The question was at which biaxial strain in the (100) plane the mean nearest-neighbour distance of Ge6SnPb (Pm) comes to 2.569 Å, within 0.002 Å. I answered it by calculations with PBE in VASP. Please keep in mind that the runs are restricted to -2, -1, 0, +1 and +2 %.

A first run at 0 % gave a value of 2.559 Å.

It is known that stretching a crystal usually moves its atoms apart. As the value was too low, the next run used +1 %, and the result was 2.569 Å. As this is within the tolerance, no further runs were needed. The search took two runs in total.